This entry determines the pressure at which the lattice parameter a of Sc3GaO6 (R-3) reaches 5.2206 Å, within 0.0040 Å, using PBE calculations in VASP. Runs exist for 0, 3, 6 and 12 GPa only.

The search begins at 0 GPa, with a result of 5.3073 Å. So far the result is too high, and pressure usually shortens the lattice parameters. The search therefore moves to 6 GPa, which gives 5.2580 Å. Drawing a straight line through the two latest results puts the target near 10.6 GPa. At 12 GPa, the nearest setting, the result is 5.2187 Å. With that, the result lies within the tolerance, and the search stops after three runs.

For reference, the runs appear here in the order in which they were made.

| pressure (GPa) | a (Å) |
|---|---|
| 0 | 5.3073 |
| 6 | 5.2580 |
| 12 | 5.2187 |